## Selecting a crystal from films that contain iron by its maximum atomic spin moment

To find which of 13 films that contain iron reaches a maximum atomic spin moment of 2.738 μB within 0.070 μB, the candidates are calculated in turn with revPBE in GPAW 26.7.0. The calculations start from structures that were relaxed earlier with PBEsol. For each candidate, the density of states near the Fermi level is already known from previous calculations and is listed below.

```
candidate,crystal structure,film,DOS within 0.2 eV of the Fermi level (states/eV per atom)
Fe3CoB4(001),–,"8 Å, Co at the surface",0.68
Fe3NiB4(001),–,"8 Å, Ni at the surface",0.65
Cd3Fe2O5(001),–,"12 Å, Fe at the surface",0.84
Mn2Fe3Rh5(110),–,"10 Å, Mn at the surface",0.94
Fe4Co(100),–,"11 Å, Fe at the surface",0.75
FeCo3(11-20),P-6m2,3.7 Å,1.13
MnFeRh2(110),–,"8 Å, Fe at the surface",1.03
FeB(001),Pnma,5.9 Å,0.58
FeRh(110),–,"10 Å, Fe at the surface",0.85
Fe2Co5(100),C2/m,4.1 Å,0.94
FeO(101),P4_2/mmc,9.7 Å,0.72
MnFe3B4(001),–,"8 Å, Mn at the surface",0.60
Fe2As(001),P4/nmm,17.3 Å,0.91
```

For films that contain iron, earlier results indicate that the maximum atomic spin moment is mostly larger where the density of states near the Fermi level is higher. The search uses this to decide which candidate to try.

1. The first calculation is for Fe3CoB4(001). Its maximum atomic spin moment comes out as 1.798 μB.
2. To bring the value up, the next candidate should have a higher density of states near the Fermi level. The choice is Fe2Co5(100), at 0.94 states/eV per atom, which gives 2.763 μB.

This value matches 2.738 μB within the tolerance, so this crystal is the one that was looked for.